### Locating the share of In replaced by Ga at which Sc4AlIn3N8 (Cm) reaches a target mean nearest-neighbour distance

Search over share of In replaced by Ga for Sc4AlIn3N8 (Cm). Goal: mean nearest-neighbour distance 2.1826 Å ± 0.0030 Å. Each run uses WC in SIESTA 5.4.2. Runs are available only at 0, 33.3, 66.7 and 100 %.

The search begins at 100 %, with a result of 2.1530 Å.

The first run used the setting at one end of the range, and its value came out too low. That leaves only the settings on one side, so 33.3 % is tried next. It gives 2.1843 Å.

The result lies within tolerance. Total: two runs.

Exactly 2.1826 Å corresponds, by interpolation, to about 36.9 %.